## Crystals of space group Pmma that contain molybdenum: looking for a chosen formation energy

We look for a crystal with a formation energy of 0.51 eV/atom, give or take 0.04 eV/atom, among 8 crystals of space group Pmma that contain molybdenum. The formation energy is computed for one candidate after another, with r2SCAN in VASP 6.6.1.

Earlier calculations give the volume per atom of each candidate, listed below.

| candidate | volume per atom (Å³) |
|---|---|
| AgMo | 16.270 |
| IrMo | 14.786 |
| NbMoN2 | 10.406 |
| VMoN2 | 9.342 |
| WMoN2 | 10.064 |
| RuMo | 14.615 |
| TaMoN2 | 10.368 |
| AlMoN2 | 9.431 |

In earlier results for crystals of space group Pmma that contain molybdenum, the ones whose volume per atom is larger mostly have a formation energy that is higher, so the volume per atom is a useful guide here. Our first calculation is for WMoN2 and gives -0.39 eV/atom. That is too low, so a crystal with a larger volume per atom is next: RuMo, whose volume per atom is 14.615 Å³. It gives 0.08 eV/atom. Too low a value calls for a larger volume per atom. The candidate AgMo, with 16.270 Å³, is calculated next and gives 0.54 eV/atom. With that, the crystal we were after is found, after three runs.